The aim is to find, among 8 films with (001) faces that contain silicon, one whose ionisation energy comes to 5.500 eV, within 0.100 eV. I ran LDA in VASP 6.6.1 for one candidate at a time. The geometries were relaxed with PBEsol in a separate step before I ran these calculations.

Each candidate's band gap is known from earlier calculations and is given in the following table.

```
candidate     crystal structure              film  band gap (eV)
SiO2(001)              P4_12_12             8.8 Å          3.526
Si3GeO8(001)               Immm             9.1 Å          2.139
SiGe(001)                  Pmma   5.5 Å, H-capped          1.752
SiGeO4(001)             P-42_1m             5.6 Å          2.720
ZrSiO4(001)              I4_1/a             7.8 Å          4.139
Si3Ge2(001)                C2/m  10.6 Å, H-capped          1.151
CaMgSi(001)                Pnma             4.1 Å          0.428
Si(001)                 diamond   5.4 Å, H-capped          1.890
```

The choice of candidates follows earlier results for films with (001) faces that contain silicon: there, those whose band gap is larger mostly have an ionisation energy that is higher as well. I calculated SiGe(001) first. The result was 5.317 eV. The result was below the target, so the next run was Si(001), with its larger band gap of 1.890 eV. It gave 5.494 eV. That matches the target of 5.500 eV within the tolerance, which makes this crystal the one sought. The search took two runs.